The question addressed was at what pressure the transverse speed of sound of WSi2 (I4/mmm) would be 4.56 km/s, with a tolerance of 0.01 km/s. It was answered by a series of PBEsol calculations in VASP 6.6.1. The calculations were restricted to 0, 2.5, 5 and 10 GPa, and no other settings were available.

The search began at 2.5 GPa, where the result was 4.52 km/s. Being too low, the result called for a second run, since one run alone did not indicate the direction. At 5 GPa, the value was 4.56 km/s. This met the target of 4.56 km/s within the tolerance, and no further runs were made.